### Screening crystals of space group P2 for a target density

Among 16 crystals of space group P2, a crystal with a density of 6.94 g/cm³, within 0.10 g/cm³, is sought. The candidates are calculated individually with PBE in CP2K.

For all candidates, the mean atomic mass is available in advance, as follows.

```
candidate,mean atomic mass (u)
ZrTaNbSi6,59.3
ZrSiGeO6,32.0
YScTa2O8,52.0
HfTiSi2Ge2,71.3
GeSn3O8,46.4
ScCuW2O8,50.3
HfSiO4,45.1
Ti2Al5Ni,36.2
ZrTaVSi6,54.6
TiSn3O8,44.3
ZrGePbO6,51.9
Hf3WSi5Ge3,89.8
LaYTa2O8,59.8
HfSn3O8,55.2
SiGeSnPbO8,46.2
ZrSn3O8,47.9
```

In earlier results for crystals of space group P2, the mean atomic mass and the density mostly rise together, so that a higher mean atomic mass tends to accompany a higher density. This informs the choice of candidate.

The first candidate is HfSn3O8, with a density of 7.32 g/cm³.

The last value being too high, YScTa2O8 follows, with a lower mean atomic mass of 52.0 u. It returns 6.98 g/cm³.

This crystal therefore meets the requirement, and the search concludes after two runs.